### Identifying a crystal with a given volume per atom among crystals of space group P4/nmm that contain germanium

To determine which of 11 crystals of space group P4/nmm that contain germanium has a volume per atom of 15.97 Å³ (tolerance 0.20 Å³), successive PBE calculations were performed in VASP, one candidate at a time. For each candidate the mean atomic mass is already available, and the values are listed below.

| candidate | mean atomic mass (u) |
|---|---|
| TaNiGe | 104.09 |
| BaTiGe | 85.94 |
| EuPd2Ge2 | 102.01 |
| HfGeN2 | 69.78 |
| TiPdGe | 75.64 |
| TaPdGe | 120.00 |
| TaPtGe | 149.55 |
| CaBeCoGe2 | 50.66 |
| TbCoIrGe2 | 111.07 |
| TiNiGe | 59.73 |
| VPdGe | 76.66 |

In previous work on crystals of space group P4/nmm that contain germanium, crystals with a higher mean atomic mass were found for the most part to have a larger volume per atom. This observation informed the order in which candidates were examined. The initial candidate was TaPdGe, whose volume per atom came out at 17.22 Å³. Since the value was too high, TbCoIrGe2 was calculated next, its mean atomic mass of 111.07 u being lower. The result was 17.27 Å³. The result for TbCoIrGe2 moved away from the target, contrary to the rule of thumb, which indicates that the mean atomic mass is not the only factor. The search was nevertheless continued. With the result above the target, the search moved to TaNiGe, whose mean atomic mass is lower at 104.09 u, and obtained 15.82 Å³. As the value lies within the tolerance, this is the crystal sought, found after three runs.